The question here is which of 9 crystals of space group P3m1 has a mean nearest-neighbour distance of 2.809 Å, within 0.020 Å. The mean nearest-neighbour distance is calculated one candidate at a time with SevenNet-l3i5 in SevenNet.

For all candidates, the mean atomic mass is known in advance. The values are as follows.

```
candidate     mean atomic mass (u)
TaSi2C3                      45.53
Cd2Hg2SeS3                  100.14
Ti2Nb3CrN6                   42.54
ZnHgSe2                     105.98
ScZr2Hf2AlN2                 79.92
GaB2As3                      52.68
InAuPdSn                    134.23
AlGa3In2P6                   54.30
CrW7N8                       90.68
```

The choice of candidates is guided by earlier results for crystals of space group P3m1, in which a higher mean atomic mass mostly came with a larger mean nearest-neighbour distance. Starting with TaSi2C3, we obtain a mean nearest-neighbour distance of 1.941 Å. This is too low, so a crystal with a higher mean atomic mass is next: InAuPdSn, whose mean atomic mass is 134.23 u. It gives 2.796 Å. This is the crystal that was looked for, so the search ends here.